# Finding the biaxial strain in the (0001) plane that gives InAgO2 (R-3m) a target isotopically pure lattice thermal conductivity at 300 K

The question here is at which biaxial strain in the (0001) plane the isotopically pure lattice thermal conductivity at 300 K of InAgO2 (R-3m) reaches 12.02 W/(m K), within 0.20 W/(m K), and we answer it with PET-MAD-S 1.6 calculations in UPET. Because runs can only be done at 0, +1.2, +2.4 and +3.6 %, the question has to be settled at one of these settings.

The search begins at 0 %, where the value is 15.02 W/(m K). Since the extreme setting we began with gave a value that was too high, the search could only proceed in one direction. Running +1.2 % next gave 13.33 W/(m K). Drawing a straight line through the last two results puts the target near +2.1 %, so we run at +2.4 %, the closest setting available, and get 11.99 W/(m K). The result is within the tolerance, which completes the search after three runs.